Screening crystals that contain gallium by effective electron mass

Target: an effective electron mass of 0.512 mₑ, within 0.020 mₑ. Candidates: 10 crystals that contain gallium. Each is calculated in turn with mBJ, using VASP. Relaxation of the structures was done first, with PBEsol.

Table: band gap for each candidate, from earlier calculations.

```
candidate      structure  band gap (eV)
Sc2GaInO6          P-3m1           4.19
GaCuO2          P6_3/mmc           1.36
Ga2In2SbAs3           Pm           0.30
LiGaO2          P4_12_12           5.54
Al2GaInSb2As2         Pm           0.76
AlGaInN3            P3m1           1.76
Rb2GaInSe4         I-42m           2.95
Al2GaIn2N5           R3m           1.69
LuGaO3               R3c           5.39
GaInB2N4             I-4           3.61
```

In earlier results for crystals that contain gallium, band gaps and effective electron masses mostly rise together. A larger band gap thus suggests a larger effective electron mass. First candidate: Al2GaIn2N5, with 0.224 mₑ. The result is below the target. A larger band gap is needed, so Sc2GaInO6 (4.19 eV) comes next and gives 0.411 mₑ. A linear estimate puts the target at a band gap of about 5.54 eV. LiGaO2, at 5.54 eV, is the nearest remaining candidate and gives 0.520 mₑ. This crystal meets the target 0.512 mₑ, and the search ends.